Finding the biaxial strain in its plane that gives WMoSe4 (single layer) the mean nearest-neighbour distance we want

Here is how I looked for the biaxial strain in its plane that brings the mean nearest-neighbour distance of WMoSe4 (single layer) to 2.544 Å, within 0.002 Å. All runs used Stillinger-Weber in LAMMPS. Only 0, +1, +2 and +3 % are available as settings for these runs.

At 0 %, the first result was 2.517 Å.

With the current value too low, and given that stretching a crystal usually moves its atoms apart, the sensible next step was +2 %. It produced 2.544 Å.

This lands close enough to the target of 2.544 Å, and the search ended after two runs.